To find the strain along [0001] under uniaxial stress at which the minimum direct gap of GaCuO2 (R-3m) comes to 2.476 eV (within 0.008 eV), I ran mBJ calculations in VASP. The crystal structures had been relaxed with r2SCAN before these calculations. Runs were only possible at -0.8, 0, +0.8 and +1.6 %, so the answer is limited to those points.

I began at 0 % and got 2.586 eV. To see which way to go from a value that is too high, a second run at +0.8 % is needed. It gives 2.530 eV. From a linear estimate through the last two runs, the target should be near +1.57 %. The closest available setting, +1.6 %, gives 2.474 eV. That matches 2.476 eV within tolerance, so the search is done.